# Finding the strain along [010] under uniaxial stress that gives HfTi7Si8 (Pm) the uniaxial stress I want

To find the strain along [010] under uniaxial stress at which HfTi7Si8 (Pm) has a uniaxial stress of 1.479 GPa (within 0.200 GPa), I ran a series of PBEsol calculations with the unnamed plane-wave code. Runs are only possible at -1, -0.5, +0.5 and +1 %, so the answer has to come from one of those settings.

The first run, at -0.5 %, gives -1.046 GPa. At this point the result is too low. We know that more stretching needs more tensile stress, so the search moves to +1 %, and that run gives 2.091 GPa.

Following a linear estimate based on the last two runs, the target lies near +0.71 %. The nearest available choice, +0.5 %, gives 1.042 GPa. The target of 1.479 GPa lies between the results for +0.5 % and +1 %, which are neighbouring settings, but neither result is within the tolerance. The closest is +0.5 % at 1.042 GPa, and a straight line between the two results would reach the target at about +0.71 %.